# Searching crystals of four elements for a target band gap

We search 11 crystals of four elements for one with a band gap of 0.88 eV, within 0.10 eV. Each candidate is calculated in turn with HSE06 in PySCF. Before these calculations, all structures had been relaxed with PBE.

The known mean atomic mass of each candidate is given in the following table.

```
candidate,structure,mean atomic mass (u)
AlGaBiSb,P3m1,106.9
LaCuSO,P4/nmm,62.6
AlIn2Sb2As,P3m1,95.8
InAgSeS,I2_12_12_1,83.4
SnPbTeS,Pm,121.4
AlIn3SbP3,Pmm2,73.3
Ag2GePbSe4,I-4,101.4
Cd2Hg2Te3Se,Cm,136.0
Pb4TeSeS2,P2/m,137.4
TlBiTeSe,C2/m,155.0
LaYBr3Cl3,P-6,71.7
```

For crystals of four elements, earlier results suggest that as the mean atomic mass rises, the band gap tends to fall. That helps in choosing which candidate to try.

The first candidate is Ag2GePbSe4, and its band gap comes out as 1.03 eV. Since the value is too high, we move to SnPbTeS, which has a higher mean atomic mass (121.4 u). The result is 0.83 eV. This is the crystal we were after, which ends the search after two runs.